Which of 11 films with (0001) faces has a surface energy of 1.423 J/m², within 0.080 J/m²? We calculate the surface energy one candidate at a time with PET-OMat-S in UPET. The candidates and their mean nearest-neighbour distance, as found in earlier calculations, are these:

| candidate | crystal structure | film | mean nearest-neighbour distance (Å) |
|---|---|---|---|
| W3Mo(0001) | R-3m | 3.7 Å | 2.4812 |
| MoSi2(0001) | P6_222 | 6.6 Å | 2.5416 |
| Pt2Sn3(0001) | P6_3/mmc | 13.0 Å | 2.7415 |
| TaCo3(0001) | R-3m | 4.1 Å | 2.4710 |
| Si3N4(0001) | P6_3/m | 5.8 Å | 1.6683 |
| TaSiGe(0001) | P3_212 | 11.1 Å | 2.6143 |
| Lu(0001) | hcp | 8.2 Å | 3.3447 |
| PdPt3Bi8(0001) | R-3 | 11.7 Å | 2.7737 |
| NbGe2(0001) | P6_222 | 9.0 Å | 2.6526 |
| Sc(0001) | hcp | 5.1 Å | 3.0318 |
| CuAu2(0001) | P-3m1 | 19.9 Å | 2.6735 |

For films with (0001) faces, earlier results show that the surface energy is mostly lower where the mean nearest-neighbour distance is larger. We let this guide the search.

Candidate one: CuAu2(0001). Result: 0.622 J/m².

That's too low, so next is a crystal with a smaller mean nearest-neighbour distance: TaCo3(0001), at 2.4710 Å. It gives 2.365 J/m².

Following a straight line through the last two points, we look for a mean nearest-neighbour distance near 2.5804 Å. That leads to TaSiGe(0001) (2.6143 Å), with a result of 1.673 J/m².

A linear estimate based on the last two results gives a mean nearest-neighbour distance of about 2.6661 Å. The closest remaining candidate, NbGe2(0001) with 2.6526 Å, gives 1.446 J/m².

The result is close enough to 1.423 J/m², so we have found the crystal we were after.